### Biaxial strain in the (001) plane needed for a given mean nearest-neighbour distance in TiSiO4 (Cmmm)

This entry records a search for the biaxial strain in the (001) plane at which TiSiO4 (Cmmm) attains a mean nearest-neighbour distance of 1.851 Å to within 0.001 Å, using rigid-ion Morse in LAMMPS. For this question the available runs cover -1, -0.5, 0, +0.5 and +1 % only.

The opening run is made at 0 % and comes out at 1.841 Å. So far the result is too low. It is known that stretching a crystal usually moves its atoms apart, so +0.5 % is the natural next step, and it gives 1.846 Å. By a linear estimate from the last two runs, the target should lie near +1.00 %. Using the closest available setting, +1 %, gives 1.851 Å. The result lies within the allowed deviation from the target, so the search ends after three runs.